Setting the minimum direct gap of MgAl2SiO6 (P-3m1) by adjustment of biaxial strain in the (0001) plane

The objective is a minimum direct gap of 0.64 eV for MgAl2SiO6 (P-3m1), to within 0.08 eV, by adjusting the biaxial strain in the (0001) plane. Each run is a PBE+D3(BJ) calculation in VASP. Calculations are available only at the following settings: -3, -1.5, 0, +1.5 and +3 %.

An initial run is made at -3 % and gives 2.31 eV. With the first run at the limit of the range giving too high a value, the remaining settings all lie on one side of it. Of these, 0 % is taken next. The result is 1.41 eV.

A straight line through the last two runs reaches the target at about +2.6 %. The nearest available setting is +3 %, which gives 0.65 eV. This meets the tolerance, and the search is complete after three runs.